This section determines the pressure for which HgCdTe2 (P3m1) attains a volume per atom of 32.8 Å³, to within 0.1 Å³, using PBEsol calculations in GPAW. The calculations are possible at the settings 0, 1, 2 and 4 GPa and at no others.

Starting at 0 GPa, the calculation returns 34.2 Å³. Pressure lowers the volume per atom, as is known from physics. With the current value too high, this fixes the side on which the next setting lies, and 2 GPa was therefore run. Its result was 32.8 Å³. This result lies close enough to the target, so no further runs are needed.